Which of 12 crystals that contain indium has a band gap of 0.59 eV, within 0.09 eV? To answer this, the band gap is computed with r2SCAN, using the unnamed code, for one candidate at a time. For all candidates, the mean atomic mass is available in advance, as shown below.

| candidate | structure | mean atomic mass (u) |
|---|---|---|
| ScInCdO4 | R3m | 48.0 |
| ZnIn2SiO6 | P-6m2 | 41.9 |
| Li3In2CoO6 | C2/m | 33.8 |
| Sc4InN5 | I4/mmm | 36.5 |
| In4NiPd | P4/mmm | 104.1 |
| Al2Ga6In4Sb9As3 | Cm | 93.8 |
| In3Au12Sb | Fmm2 | 176.9 |
| NaSrIn3P4 | P-43m | 64.3 |
| ScAlInN3 | Cc | 38.1 |
| In4SbAs2P | Cmmm | 95.2 |
| MgGaInS4 | R3m | 48.2 |
| InAuSb2 | P-4m2 | 138.8 |

The choice is guided by earlier results for crystals that contain indium, in which a higher mean atomic mass was mostly accompanied by a smaller band gap.

The first calculation is made for Al2Ga6In4Sb9As3 and yields 0.19 eV. Since the result is below the target, a crystal with a lower mean atomic mass is chosen next. This is NaSrIn3P4, whose mean atomic mass is 64.3 u, and its result is 0.64 eV. That result is within the tolerance, so this is the crystal that was sought.